For SiGe (zinc blende), which thickness of a hydrogen-capped film with (110) faces brings the band gap to 2.829 eV, give or take 0.060 eV? We find out by running PBE0@PBE in GPAW. The crystal structures had been relaxed beforehand, using PBEsol. In this set of calculations, runs are possible at 3.9, 5.9, 7.9 and 9.8 Å and nowhere in between.

The first run, at 3.9 Å, gives 3.537 eV.

We started at the edge of the range and landed too high. From here the search can only go one way, so we try 5.9 Å. This gives 2.820 eV. This is within the tolerance, and no further runs are needed.